The task is to find, among 15 crystals of space group C2/m, a crystal whose band gap is 0.581 eV within 0.100 eV. Each candidate is calculated in turn with PBE, using VASP 6.6.1.

Before the search, the formation energy of each candidate is known from previous calculations, as listed below.

```
candidate   formation energy (eV/atom)
SiGeC                            0.372
Li2AgH3                         -0.158
Si3SnO8                         -2.276
FeWB8                           -0.107
Zr2Hf3                           0.000
Ta2NbSi6                        -0.420
LuAlS3                          -1.453
Cd2P2O7                         -1.914
Pb6Se5S                         -0.563
Y9ScIn2N12                      -1.393
HfPt2SnS8                       -0.612
Sr2ZrGeO6                       -2.791
In4GeO8                         -1.489
Hf3Ta2NbC6                      -0.862
HfTiMo2S8                       -0.935
```

Guide for the search: in earlier results for crystals of space group C2/m, a higher formation energy mostly came with a smaller band gap.

The first candidate is FeWB8, with a band gap of 0.000 eV. This is too low, so the next candidate has a lower formation energy: Pb6Se5S, at -0.563 eV/atom. It gives 0.445 eV. A straight line through the last two points reaches the target at a formation energy near -0.702 eV/atom. Closest among the rest is HfPt2SnS8, with -0.612 eV/atom, giving 0.593 eV. That meets the tolerance. The search ends here after three runs.